For PdSn (Pnma), the biaxial strain in the (100) plane was sought at which the volume per atom equalled 20.143 Å³ to within 0.020 Å³. All runs used PET-OMat-S in UPET 0.3.1. The available runs covered -2, -1, 0, +1 and +2 %, and nothing in between or beyond.

The starting point was 0 %. The result was 19.917 Å³.

Because stretching a crystal usually gives it more volume, and because the value so far was too low, the search continued with +2 %. This run gave 20.155 Å³. This was within the tolerance, and the search ended after two runs.